For WMoTe4 (P-6m2), the density is to be brought to 7.7 g/cm³, within 0.1 g/cm³, by varying the biaxial strain in the (0001) plane. Calculations with rev-vdW-DF2 in CP2K supply the values. The accessible settings are limited to 0, +1.5, +3 and +4.5 %.

The first run, at +3 %, gives 7.9 g/cm³.

The current result is too high, and stretching a crystal usually lowers its density. This points to +4.5 % as the next setting. The run there gives 7.7 g/cm³.

With the target at 7.7 g/cm³, the result falls within the tolerance. The search therefore stops.